## Which of the crystals that contain boron has the wanted elastic constant C11

Question: which of 15 crystals that contain boron has an elastic constant C11 of 467 GPa, within 9 GPa? The elastic constant C11 is calculated with PET-OMat-S in UPET 0.3.1, one candidate at a time. The formation energy of every candidate is known from earlier calculations and listed below.

```
candidate	structure	formation energy (eV/atom)
InB4PN4	R3m	-0.2322
MnB	I4_1/amd	-0.5235
Al4GaB7N12	P3m1	-0.9092
AlFe3B	Pm-3m	-0.1467
In4BAs2P3	R3m	0.0528
GaB5P6	P31m	-0.3070
In4B4AsP3N4	P3m1	-0.1387
InB2N3	P3m1	-0.0974
GaB5As3P3	P3m1	-0.0931
B4SbAsP2	R3m	-0.0055
Ga2BP3	I-4m2	-0.2264
Li3Ti2Ir3B	R3m	-0.3720
AlBP2	P3m1	-0.2170
Al3B3PN5	P3m1	-0.8623
AlB2AsP2	I-4m2	-0.1829
```

Since a higher formation energy has mostly meant a lower elastic constant C11 for crystals that contain boron in earlier results, the next candidate is picked by its formation energy.

First candidate: Ga2BP3, with an elastic constant C11 of 191 GPa. Since the result falls short of the target, the next candidate is chosen with a lower formation energy. This is Al4GaB7N12, with a formation energy of -0.9092 eV/atom, and its calculation yields 464 GPa. This crystal fits the target, so the search stops here.